**Films with (001) faces that contain palladium: screening by maximum atomic spin moment**

Target: a maximum atomic spin moment of 0.845 μB ± 0.050 μB, sought among 10 films with (001) faces that contain palladium. Each candidate is a separate PBEsol calculation in Quantum ESPRESSO 7.5.

Earlier calculations give the following values of density of states near the Fermi level for the candidates:

```
candidate,crystal structure,film,DOS within 0.2 eV of the Fermi level (states/eV per atom)
Co3AgPd(001),–,"8 Å, Ag at the surface",1.08
Co2Pd(001),Immm,11.9 Å,1.13
Fe2CoPd(001),Cmcm,4.0 Å,0.93
Co3CuPd(001),–,"8 Å, Cu at the surface",1.12
Co3Pd2(001),–,"8 Å, Pd at the surface",1.16
Co3NiPd(001),–,"8 Å, Ni at the surface",1.34
CoPd(001),C2/m,4.4 Å,1.25
NiPd(001),C2/m,17.3 Å,1.53
Ni2Pd(001),C2/c,4.2 Å,1.89
NiPd3(001),C2/c,8.8 Å,1.66
```

Earlier work on films with (001) faces that contain palladium suggests that their densities of states near the Fermi level and maximum atomic spin moments mostly move in opposite directions, a higher density of states near the Fermi level going with a smaller maximum atomic spin moment. That guided the selection here. A first calculation for Co3CuPd(001) returns 1.907 μB. The value is above the target, so NiPd(001) is chosen for its higher density of states near the Fermi level of 1.53 states/eV per atom. Its result is 0.880 μB. This crystal meets the target within the tolerance, and the search finished after two runs.